The aim was to find the pressure at which the minimum direct gap of ZrHfGe2O8 (I-4) reached 4.546 eV, within 0.010 eV. This was determined by calculations with MS2 in VASP 6.6.1. The crystal structures had been relaxed beforehand with PBE. At no setting other than 0, 2.5, 5 and 10 GPa was a run possible.

The first run, at 0 GPa, gave 4.316 eV. The value from the first run was too low, and that run had already used a setting at the limit of the range. This left settings on one side only. The run with 2.5 GPa gave 4.375 eV.

The straight line through the two most recent results crossed the target near 9.7 GPa. At 10 GPa, the nearest available setting, the result was 4.540 eV. This lay within the tolerance, and no further settings were tried.